We look for the pressure at which Ta2HgMo (Heusler) has a maximum zone-centre phonon frequency without LO shift of 206.04 cm⁻¹, within 0.90 cm⁻¹, using LDA calculations in the unnamed code. Calculations are available only at the following settings: 0, 4, 8 and 12 GPa.

Starting at 0 GPa, the run gives 189.00 cm⁻¹. Starting at an extreme setting gave a value below the target. The remaining candidates therefore all lie on one side, and 8 GPa is tried next. The result is 201.28 cm⁻¹.

The linear estimate from the last two runs is about 11.1 GPa. We take 12 GPa, the nearest setting available, and obtain 206.66 cm⁻¹. The search is complete, since the result now meets the target of 206.04 cm⁻¹ within the tolerance. It used three runs.